# Finding the thickness of a film with (11-20) faces at which SiC (P3m1) reaches a target mean nearest-neighbour distance

The question is at which thickness of a film with (11-20) faces the mean nearest-neighbour distance of SiC (P3m1) reaches 1.6767 Å, within 0.0030 Å. This can be answered with calculations using PET-MAD-S 1.6 in UPET. The set of settings is fixed at 4.6, 6.2, 7.7 and 9.3 Å, and runs outside that set are not possible.

At 6.2 Å the result is 1.7026 Å. That is too high, and from one run alone it is not clear which way to go, so a second run is made at 9.3 Å. It gives 1.7328 Å. That step went the wrong way. On the other side, at 4.6 Å, the calculation gives 1.6771 Å. That falls within the tolerance around the target, which ends the search.

To keep track, this table collects each run mentioned above in chronological order.

| thickness (Å) | mean nearest-neighbour distance (Å) |
|---|---|
| 6.2 | 1.7026 |
| 9.3 | 1.7328 |
| 4.6 | 1.6771 |